At which pressure does the maximum atomic spin moment of MnCoSb2As2 (Pm) reach 0.863 μB, within 0.040 μB? We answer this with PBE calculations in GPAW. Calculations are available only at 0, 4, 8, 12 and 16 GPa.

At 0 GPa, the result is 2.227 μB. The first run, at an extreme setting, gave a value too high, so only settings on one side remain. 4 GPa is next and gives 0.968 μB. The step went the right way but not far enough, so 8 GPa follows. It gives 0.853 μB. This meets the target of 0.863 μB within tolerance, ending the search after three runs.